### Finding the biaxial strain in the (0001) plane that gives BN (P6_3/mmc) a target minimum direct gap

I searched for the biaxial strain in the (0001) plane that gives BN (P6_3/mmc) a minimum direct gap of 4.068 eV, accepting a deviation of 0.006 eV. All runs used r2SCAN with GPAW 26.7.0. These values refer to structures relaxed beforehand with r2SCAN+rVV10. The available settings are limited to -0.5, 0, +0.5 and +1 %, so the answer has to be taken from among these.

At −0.5 %, the calculation gives 4.191 eV. With the first run at the end of the available range giving a value that is too high, all remaining settings lie on one side of it. Of these, 0 % is tried next and gives 4.150 eV. Drawing a straight line through the two most recent points puts the target near +1.00 %, so the next run is at +1 %, the closest setting available, and it yields 4.068 eV. This lies within the tolerance, so the search ends here.